**A target density among crystals of four elements**

The aim of this search is to find which of 10 crystals of four elements has a density of 3.690 g/cm³, within 0.100 g/cm³. The density is calculated with PBE in VASP 6.6.1 for one candidate at a time.

The known values of the mean atomic mass for the candidates are collected in the following table.

| candidate | mean atomic mass (u) |
|---|---|
| ZrRuPb2O6 (Pmm2) | 70.3 |
| TaBiSb2O10 (Pm) | 56.7 |
| Zr2TiTaSi8 (Cm) | 53.0 |
| Cd4SnTeSe4 (R3m) | 101.2 |
| Ca2TiSnO6 (R3m) | 34.3 |
| NaAsTeSe (P3m1) | 76.1 |
| KNaGeF6 (F-43m) | 27.6 |
| MnCu2SiS4 (Pmn2_1) | 42.3 |
| CaYAlO4 (I4mm) | 31.4 |
| TiWSnTe6 (Cm) | 124.0 |

Among crystals of four elements, earlier results show that those with a higher mean atomic mass mostly also have a higher density. This trend guided the choice of candidates.

The first calculation is made for KNaGeF6 and gives 2.901 g/cm³. This is too low, so a crystal with a higher mean atomic mass is tried next: MnCu2SiS4, whose mean atomic mass is 42.3 u. It gives 3.759 g/cm³. This value meets the target within the tolerance, so this crystal is the one being looked for.